### Finding the biaxial strain in the (0001) plane that gives InN (wurtzite) the wanted volume per atom

At what biaxial strain in the (0001) plane does InN (wurtzite) reach a volume per atom of 15.82 Å³, within 0.03 Å³? To find out, I run calculations with PBEsol in Quantum ESPRESSO 7.5. The calculations can be set up at 0, +1.2, +2.4 and +3.6 %, and at no other settings.

I start at 0 %, which gives 15.40 Å³.

So far the result is too low. It is known that stretching a crystal usually gives it more volume. That points to +2.4 % as the next setting, and it gives 15.82 Å³. The result is within the tolerance, so no further runs are needed. The search took two runs in total.